### Al2Ga4AsP5 (Pmm2) and the share of Ga replaced by Cd needed for a target distance to the site's neighbours

This search asks which share of Ga replaced by Cd gives Al2Ga4AsP5 (Pmm2) a distance to the site's neighbours of 2.399 Å, to within 0.010 Å. Each step is a PET-OMat-S calculation in UPET 0.3.1. Each candidate setting must come from this list: 0, 6.25, 12.5 and 25 %.

The search opens at 25 % with a result of 2.594 Å. The search starts at an extreme setting, and the value there is too high. That leaves only one direction to go. Setting 12.5 % comes next and yields 2.544 Å.

The last step went the right way but not far enough, so we move on to 6.25 %. It gives 2.533 Å. That step helped but fell short, and the next run goes further, to 0 %, yielding 2.393 Å. The value falls inside the tolerance around the target, which ends the search after four runs.